The mean nearest-neighbour distance of TlPbI3 (cubic perovskite) is to be brought to 3.20 Å, with a tolerance of 0.01 Å, by varying the pressure. All values are obtained from MS2 calculations in GPAW 26.7.0. The settings at which a calculation may be performed are restricted to 0, 2, 4 and 6 GPa.

First, the calculation is carried out at 0 GPa. The result is 3.38 Å. The next setting is fixed by the observation that pressure usually brings the atoms closer together. As the present value is too high, the run is made at 4 GPa. It gives 3.20 Å. The required value, 3.20 Å, is reproduced within the tolerance, and the search is concluded.